This search looks for the share of Mg replaced by Nb that brings the gap between filled and empty levels of MgO (rock salt) to 5.52 eV within 0.30 eV. All runs use r2SCAN in the unnamed code. The available settings were limited to 0, 3.7, 6.25 and 12.5 %.

The search begins at 12.5 %, with a result of 0.62 eV.
With the first setting already at the limit of the range and its result too low, every remaining candidate lies on one side. Next in line is 3.7 %, with a result of 1.38 eV.
The direction was right, the distance not. At 0 %, further on, the result is 5.68 eV.
This is within the tolerance, and the search ends after three runs.
By interpolating between the runs, the setting that gives exactly 5.52 eV comes to about 0.14 %.

The table that follows gives every run in the sequence in which it was carried out.

| share replaced (%) | gap between filled and empty levels (eV) |
|---|---|
| 12.5 | 0.62 |
| 3.7 | 1.38 |
| 0 | 5.68 |